**Finding the strain along [010] under uniaxial stress that gives CaTiCd4Sb4 (P2/m) the wanted maximum atomic spin moment**

The question here is at which strain along [010] under uniaxial stress the maximum atomic spin moment of CaTiCd4Sb4 (P2/m) reaches 1.808 μB, within 0.004 μB. I answer it with calculations using PBE in CP2K. The structures used here come from earlier relaxations with PBEsol. Runs are possible only at the following settings: -2.4, -1.2, 0, +1.2 and +2.4 %.

The run at 0 % comes out at 1.833 μB. This is above the target. To see how the value responds, I run at +2.4 % as well and get 1.782 μB. A linear estimate from the last two points puts the target near +1.2 %. I run at +1.2 %, the closest setting, and get 1.810 μB. The target of 1.808 μB is now met within the tolerance, so the search ends after three runs.